This search uses PBEsol+D3 in SIESTA to calculate the band gap of 13 crystals that contain indium, one at a time, until one comes to 0.440 eV within 0.060 eV.

Earlier calculations already give the formation energy of each candidate:

| candidate | structure | formation energy (eV/atom) |
|---|---|---|
| In4Se3S | C2/m | -0.550 |
| LiInS2 | R-3m | -1.130 |
| GaInSb2 | Ima2 | -0.081 |
| AlIn4BiP4 | Cm | -0.160 |
| GaIn2Sb3 | I-4m2 | -0.079 |
| GaIn2As3 | I-4m2 | -0.239 |
| GaInAs2 | P3m1 | -0.228 |
| GaInSb2 | F-43m | -0.078 |
| GaIn3Se4 | P3m1 | -0.521 |
| In2O3 | R-3c | -1.681 |
| LiInSe2 | R-3m | -0.925 |
| Al5InAs6 | P31m | -0.407 |
| In2HgTe4 | I-4 | -0.274 |

The choice is guided by a trend seen earlier for crystals that contain indium: those with a higher formation energy tend to have a smaller band gap. We start with LiInSe2. Its band gap comes out at 0.788 eV. Above target. Next is In4Se3S, chosen for its higher formation energy (-0.550 eV/atom), and it gives 0.404 eV. This crystal meets the target, so the search is done.